At what strain along the line at right angles to a shortest lattice vector under uniaxial stress does the mean nearest-neighbour distance of SnO (single layer) reach 2.2367 Å, within 0.0007 Å? We answer this with PBE calculations in GPAW. Runs are limited to 0, +0.75, +1.5 and +2.25 %, and no intermediate settings are available.

The first run, at +0.75 %, gives 2.2448 Å. The value exceeds the target. Since one run alone does not indicate the direction, we try 0 % next and obtain 2.2494 Å. From the last two runs, a linear estimate puts the target at roughly +2.07 %. The run at +2.25 %, the nearest available setting, gives 2.2362 Å. The deviation from the target is now within the tolerance. In all, three runs were made.

All runs mentioned in this section appear in the table that follows, arranged in the order of their execution.

```
strain (%)  mean nearest-neighbour distance (Å)
0.75                                     2.2448
0                                        2.2494
2.25                                     2.2362
```